# Search among crystals that contain tantalum for a given effective electron mass

Which of 12 crystals that contain tantalum has an effective electron mass of 1.441 mₑ, within 0.080 mₑ? The effective electron mass is calculated with PBE in GPAW 26.7.0, one candidate at a time. Each candidate's minimum direct gap, as found in earlier calculations, appears in the table below.

| candidate | minimum direct gap (eV) |
|---|---|
| ScTaO4 (P2_1) | 3.2 |
| Y2TaNbO8 (Immm) | 2.4 |
| TaTlO4 (Cmc2_1) | 1.1 |
| YTaNbAlO8 (P2) | 3.5 |
| KLaTaBiO6 (P4mm) | 1.7 |
| TaInSi2O8 (I-4m2) | 3.9 |
| ScTaPd2Si2 (R3m) | 1.3 |
| Sc3TaO7 (C222_1) | 3.5 |
| BaTa2Nb2O11 (R-3m) | 2.5 |
| LuTaO4 (P2_1) | 3.3 |
| ScTaPd2Pb2 (R3m) | 1.0 |
| LaTaGe2O8 (I-4m2) | 2.9 |

Earlier results for crystals that contain tantalum show that those with a larger minimum direct gap mostly have a larger effective electron mass. This guides the choice among the candidates. The search starts with KLaTaBiO6, which gives 0.404 mₑ. This is too low, so the next candidate has a larger minimum direct gap: LaTaGe2O8, at 2.9 eV. It gives 0.420 mₑ. To raise the result, a crystal with a larger minimum direct gap is taken: TaInSi2O8 (3.9 eV). Its result is 1.483 mₑ. This is the crystal that was looked for, and the search stops here.